**Setting the volume per atom of PtS (P4_2/mmc) by variation of pressure**

At which pressure does the volume per atom of PtS (P4_2/mmc) reach 17.38 Å³, within 0.10 Å³? This is determined by calculations with PBEsol in GPAW. No settings other than 0, 3, 6 and 12 GPa can be run.

At 0 GPa, 18.35 Å³ is obtained. The value so far is too high. Since pressure lowers the volume per atom, the next setting was taken on the side this indicates: 6 GPa, which gave 17.62 Å³. Further in the same direction, at 12 GPa, a value of 17.00 Å³ is found. Neither 6 GPa nor 12 GPa gives a result within the tolerance, although the target of 17.38 Å³ lies between their results and no setting exists between the two. Closest result: 17.62 Å³, for 6 GPa. The target would be reached at about 8.3 GPa on a straight line between the two results.